The aim is to locate the strain along [010] under uniaxial stress for which the volume per atom of TaNbO4 (Pmmm) comes to 11.852 Å³ within 0.005 Å³, using r2SCAN in VASP 6.6.1. We can run the calculation at -0.5, 0, +0.5 and +1 % and at no other setting.

A first calculation at 0 % comes out at 11.784 Å³. The value so far is too low, and since stretching a crystal usually gives it more volume, the next setting to try is +0.5 %, which gives 11.817 Å³.

Drawing a straight line through the two most recent points puts the target near +1.03 %, so the next run is at +1 %, the closest setting available, and it yields 11.852 Å³. This is close enough to the target of 11.852 Å³, and the search ends after three runs.